For Y3NbO7 (Cmmm), the pressure is varied until the lattice parameter a comes to 7.258 Å within 0.020 Å. Runs use VASP with r2SCAN. Calculations can be run at 0, 5, 10 and 20 GPa and at no other settings.

Run 1 at 0 GPa: 7.360 Å. So far the value is too high. Given that pressure usually shortens the lattice parameters, 10 GPa is run next and produces 7.169 Å. The linear estimate from the last two runs is about 5.3 GPa. The next run uses the nearest available setting, 5 GPa, and gives 7.258 Å. This is within the tolerance, so the search ends.